### Tuning the density of Sr2ZrHfO6 (I4/m) by biaxial strain in the (110) plane

The question addressed is which biaxial strain in the (110) plane brings the density of Sr2ZrHfO6 (I4/m) to 6.67 g/cm³, within 0.01 g/cm³. Answers are obtained from PBE calculations carried out in VASP 6.6.1. Within this study, a crystal can be evaluated at -3, -2, -1 and 0 % only.

The initial setting is 0 %. This gives 6.39 g/cm³. The result up to this point is too low. Given that stretching a crystal usually lowers its density, the setting −2 % is examined next. It gives 6.58 g/cm³.

A linear estimate from the two latest runs gives approximately −2.9 %. The nearest available setting is −3 %, where the result is 6.67 g/cm³. This is within the tolerance around the target, and no further runs are needed. The search required three runs in total.